**Tuning the density of Cu2ZnSnSe4 (I-42m) by biaxial strain in the (100) plane**

Using PBE+D3 in CP2K 2026.2, we looked for the biaxial strain in the (100) plane at which the density of Cu2ZnSnSe4 (I-42m) comes to 5.54 g/cm³, allowing a deviation of 0.01 g/cm³. The available runs are restricted to -1.5, -0.75, 0, +0.75 and +1.5 %, and intermediate settings were not computed.

Starting at 0 %, we obtain 5.57 g/cm³. It is known that stretching a crystal usually lowers its density. As the value so far is too high, the search turned to +1.5 %, where the result was 5.51 g/cm³. From a straight line through the two latest points, the target should lie at about +0.75 %. The closest setting, +0.75 %, gives 5.54 g/cm³. That is close enough to the target, 5.54 g/cm³, and the search stops here after three runs.